# Tuning the volume per atom of GaInAsN (Pmm2) by biaxial strain in the (100) plane

Using VASP 6.6.1 and PBEsol, a series of runs was performed on GaInAsN (Pmm2) to locate the biaxial strain in the (100) plane at which its volume per atom equals 18.29 Å³ within 0.02 Å³. Runs can be carried out at -3, -2, -1 and 0 % and at no other settings.

A first calculation at 0 % gives a value of 18.59 Å³. The result up to this point is too high. Given that stretching a crystal usually gives it more volume, the setting −1 % is taken next, and it gives 18.46 Å³. According to a straight line through the last two values, the target should be met at roughly −2.3 %. The run at −2 %, the nearest setting available, gives 18.30 Å³. This result is close enough to the target, within the stated tolerance, and the search ends at this point.